## Searching crystals of three elements for a given band gap

Find, among 13 crystals of three elements, one with a band gap of 5.95 eV within 0.20 eV. Each candidate is calculated in turn with HSE06@PBE in GPAW. All crystal structures had first been relaxed with LDA.

The candidates, with their known mean atomic mass:

```
candidate                  mean atomic mass (u)
HfSnS3 (Pnma)                                79
NaTlF4 (R-3m)                                51
Si4GeSn5 (Imm2)                              78
AlAgTe2 (I-42d)                              98
Ga3AsP2 (I-4m2)                              58
ZrGeO4 (I-4m2)                               38
CsGe3P3 (Pmc2_1)                             63
NbBO4 (I4_1/amd)                             28
KNbO3 (P4mm)                                 36
MgZnF4 (Cmmm)                                28
GaInN2 (Pmc2_1)                              53
K4BrCl3 (Pmmm)                               43
SnPbO3 (cubic perovskite)                    75
```

Earlier results for crystals of three elements show that a higher mean atomic mass mostly goes with a smaller band gap. This guides the choice.

We start with MgZnF4: 7.72 eV. Too high, so the next pick has a higher mean atomic mass: K4BrCl3, 43 u, giving 6.02 eV. This is the one looked for. It agrees with 5.95 eV within the tolerance.